**Tuning the band gap of HfSnO4 (Cmmm) by biaxial strain in the (010) plane**

This study addressed the biaxial strain in the (010) plane required for a band gap of 5.08 eV in HfSnO4 (Cmmm), within 0.03 eV. The band gap was calculated with GLLB-SC using GPAW. Structural relaxation had been performed beforehand with PBEsol. Only the settings -0.8, 0, +0.8 and +1.6 % were available for the calculations.

The starting point was 0 %, with a result of 4.89 eV. As the value lay below the target and its dependence on the setting was not yet known, a second point at -0.8 % was calculated. It gave 5.07 eV. With this value within the tolerance, the search ended.